Among 14 crystals that contain tantalum, one with a formation energy of -3.43 eV/atom is sought. The tolerance is 0.10 eV/atom. Calculations run one by one with SIESTA and PBEsol.

For each candidate, the mean atomic mass is known in advance:

```
candidate,mean atomic mass (u)
TaNbC2 (R-3m),74.5
TiTa2NbO8 (Imm2),52.6
KTaO2 (P6_3/mmc),63.0
Zr2HfTaMo2 (Imm2),122.3
TaSiC2 (R3m),58.3
TaAgS3 (Pnma),77.0
TaNb5N6 (Pmm2),60.8
TaW3Si3Ge (Pmm2),111.2
TaNbV2P4 (Cm),62.5
Ta3V7Ge6 (P-62m),83.5
ZrTa2NiSi4 (Pm),78.0
ZrTaSi4 (Amm2),64.1
Ta2Cl (C2/m),132.4
Sc3TaO7 (C222_1),38.9
```

For crystals that contain tantalum, the mean atomic mass and the formation energy tend to rise together. A higher mean atomic mass usually means a higher formation energy. The search uses this pattern.

The first candidate is Ta3V7Ge6. Its formation energy comes out as -0.40 eV/atom. This is above the target. The next candidate should have a lower mean atomic mass. The choice is Sc3TaO7 (38.9 u), which gives -3.48 eV/atom. This is the crystal sought. The search stops after two runs.